### Screening crystals that contain molybdenum for a target formation energy

This search aimed to find, among 14 crystals that contain molybdenum, one whose formation energy came within 0.020 eV/atom of −0.957 eV/atom. Each candidate was calculated in turn with PBE+D3(BJ) using VASP.

The table below lists the volume per atom of the candidates, as obtained in earlier calculations.

```json
[
  {"candidate": "TiWMoS6", "structure": "Cm", "volume per atom (Å³)": 17.4},
  {"candidate": "ReW2MoSe8", "structure": "Pm", "volume per atom (Å³)": 20.2},
  {"candidate": "WMoSe4", "structure": "P-3m1", "volume per atom (Å³)": 19.8},
  {"candidate": "WMoSe3S", "structure": "Cm", "volume per atom (Å³)": 19.2},
  {"candidate": "TiMoTe3S", "structure": "P3m1", "volume per atom (Å³)": 23.1},
  {"candidate": "VMo3Se3S5", "structure": "P3m1", "volume per atom (Å³)": 18.0},
  {"candidate": "Mo2Sn2SeS7", "structure": "P3m1", "volume per atom (Å³)": 19.8},
  {"candidate": "TaMo2Se3S3", "structure": "P3m1", "volume per atom (Å³)": 18.8},
  {"candidate": "TaWMo2Se8", "structure": "Pmm2", "volume per atom (Å³)": 20.1},
  {"candidate": "Mo2TeSe3", "structure": "Pmn2_1", "volume per atom (Å³)": 20.9},
  {"candidate": "V2Mo2SeS7", "structure": "P3m1", "volume per atom (Å³)": 17.2},
  {"candidate": "HfMoS4", "structure": "P-6m2", "volume per atom (Å³)": 19.2},
  {"candidate": "WMo3Te7S", "structure": "Pm", "volume per atom (Å³)": 23.6},
  {"candidate": "Mo4Te3SeS4", "structure": "Pm", "volume per atom (Å³)": 20.6}
]
```

Among crystals that contain molybdenum, earlier results had shown that a larger volume per atom was mostly accompanied by a higher formation energy. I used this to choose the next candidate.

1. For the first candidate, TaWMo2Se8, the calculation gave a formation energy of −0.671 eV/atom.
2. As the result lay above the target, VMo3Se3S5 was taken next for its smaller volume per atom of 18.0 Å³, and it gave −0.879 eV/atom.
3. From the last two results, a straight line suggested a volume per atom of about 17.2 Å³. Among those left, V2Mo2SeS7 was nearest at 17.2 Å³, and its result was −0.960 eV/atom.

This crystal met the target within the tolerance, which concluded the search after three runs.